A survey of crystals of space group Pm for a prescribed band gap

To find a crystal with a band gap of 2.95 eV, within 0.09 eV, among 9 crystals of space group Pm, the candidates are calculated successively with GLLB-SC in GPAW. Relaxation of the crystal structures was carried out in advance with PBEsol. The mean atomic mass of each candidate, already known, is listed in the following table.

| candidate | mean atomic mass (u) |
|---|---|
| Si2GeN4 | 26.4 |
| KNbO3 | 36.0 |
| Zr2SiN4 | 38.1 |
| GaInAsP | 72.6 |
| Al3InN4 | 31.5 |
| HfSi2GeSn2N8 | 46.9 |
| Si3C3N8 | 16.6 |
| MgZnPI | 61.9 |
| Si2Ge3SnN8 | 36.1 |

Previous results for crystals of space group Pm indicate that the band gap is mostly smaller where the mean atomic mass is higher. This relation informs the selection. KNbO3 is calculated first and gives 4.10 eV. This result is too high, so a crystal with a higher mean atomic mass is taken next: HfSi2GeSn2N8, with a mean atomic mass of 46.9 u. It gives 3.01 eV. This identifies the crystal sought, and the search concludes after two runs.